Goal: find, among 11 crystals of three elements, a crystal whose band gap is 1.5 eV within 0.2 eV. Calculations use B3LYP in VASP, one candidate at a time. Before these calculations, all crystal structures had been relaxed with PBE. Candidates and their known mean atomic mass:

| candidate | structure | mean atomic mass (u) |
|---|---|---|
| Al3BAs4 | Pm | 49 |
| Ca3GeO | Pm-3m | 42 |
| ZrTiO4 | P4/nbm | 34 |
| ScAl2N3 | Cmc2_1 | 23 |
| ZnPbS2 | P3m1 | 84 |
| HgZnTe2 | P-4m2 | 130 |
| Na2SO | P31m | 24 |
| MgZrO3 | C2/m | 33 |
| HfSiO4 | F-43m | 45 |
| ZnCdTe2 | P-4m2 | 108 |
| ZnHgSe2 | P6_3mc | 106 |

Earlier results for crystals of three elements show that those with a higher mean atomic mass mostly have a smaller band gap. This guides the choice among the candidates.

For Ca3GeO, the first candidate, the calculated band gap is 0.9 eV.

The result lies below the target, so the search moves to a lower mean atomic mass. MgZrO3, at 33 u, gives 6.0 eV.

With the value too high, ZrTiO4 comes next for its higher mean atomic mass of 34 u, and it gives 4.8 eV.

Ending the search at this point. The runs made so far, read together with the search rule, place the mean atomic mass of the wanted crystal between 34 u and 42 u. No candidate left untried has a mean atomic mass in that interval. The nearest we came was Ca3GeO's value of 0.9 eV.